This search looks among 9 crystals of three elements for one whose Debye temperature equals 361.0 K, within 20.0 K. Candidates are calculated one after the other with SevenNet-0+D3(BJ) in SevenNet.

The candidates are listed below together with their mean atomic mass, which does not need to be calculated.

```
candidate                  mean atomic mass (u)
Ti5SiN8 (F-43m)                           27.11
Al2InP3 (Imm2)                            43.62
In2BiSb (P-4m2)                          140.09
Al2InSb3 (Imm2)                           89.01
KTaO2 (P6_3/mmc)                          63.01
Al2InAs3 (Imm2)                           65.59
ScAlO3 (C2/m)                             23.99
YTaO4 (P2_1)                              55.64
CsSnI3 (cubic perovskite)                126.46
```

Previous results for crystals of three elements point to a common trend, in which candidates with a higher mean atomic mass mostly have a lower Debye temperature. This trend is used to pick the next candidate. Starting with Al2InAs3, the calculated Debye temperature is 270.6 K. Because the value is too low, the search turns to YTaO4, which has a lower mean atomic mass (55.64 u). The calculation gives 455.9 K. The last two results, joined by a straight line, meet the target at a mean atomic mass of about 60.74 u. Of the remaining crystals, KTaO2 (63.01 u) is closest. It gives 373.9 K. With this result inside the tolerance, the crystal is identified, and the workflow stops after three runs.